Using LDA in FLEUR, we search for the biaxial strain in its plane at which the minimum direct gap of GeSb2Te3Se (single layer) equals 0.662 eV within 0.009 eV. Relaxation of the structures was done earlier, with PBEsol. Only the settings 0, +1, +2 and +4 % are available for runs.

The first run, at 0 %, gives 0.759 eV.

Result of the first run: too high, at the end of the range of settings. The search therefore continues on the one remaining side, with +2 %, which gives 0.665 eV. That lies within tolerance of the target of 0.662 eV. The search ends after two runs.